Finding a crystal with the wanted longitudinal speed of sound among crystals that contain aluminium

Using SevenNet-0 in SevenNet, we go through 9 crystals that contain aluminium one by one, looking for a longitudinal speed of sound of 5.2 km/s within 0.1 km/s. From earlier calculations, the volume per atom is already known for every candidate:

```
candidate     structure  volume per atom (Å³)
Al5Ga3SbP7           Cm                 21.72
Al5Co3Ru2         P-6m2                 14.09
AlIn5Sb6             Cm                 35.44
AlGaCu2O4         P-3m1                 10.79
TiAl2Ag          P4/mmm                 16.60
Zn2AlIn3O8         R-3m                 12.41
Al3GaIn2P3N3         Cm                 17.12
AlNi12Si2Ge      I4/mmm                 10.99
Ca4Li7Al           P2/m                 26.50
```

Past results for crystals that contain aluminium point the way: a larger volume per atom has mostly come with a lower longitudinal speed of sound, and the choice follows from that. Our first calculation is for AlNi12Si2Ge and gives 5.6 km/s. Being too high, this points towards a larger volume per atom. The candidate Al5Co3Ru2, with a volume per atom of 14.09 Å³, gives 5.3 km/s. So this is the one, and no further candidates need checking.